### Strain along [0001] under uniaxial stress required for a given band gap in BeO (wurtzite)

Calculations (HSE06@PBE, GPAW) are used to find at which strain along [0001] under uniaxial stress the band gap of BeO (wurtzite) equals 9.501 eV, to within 0.009 eV. Relaxation of the structures had been done with PBEsol in advance. The available settings are limited to -1.6, -0.8, 0, +0.8 and +1.6 %.

A first run at +1.6 % gives 9.362 eV.

The first run was made at an end of the available range and gave a value that was too low, so only settings on one side remain. +0.8 % was run next and gave 9.460 eV.

The value moved toward the target without reaching it. At 0 %, further along, 9.507 eV is obtained.

This falls within the tolerance, so no further settings were tried.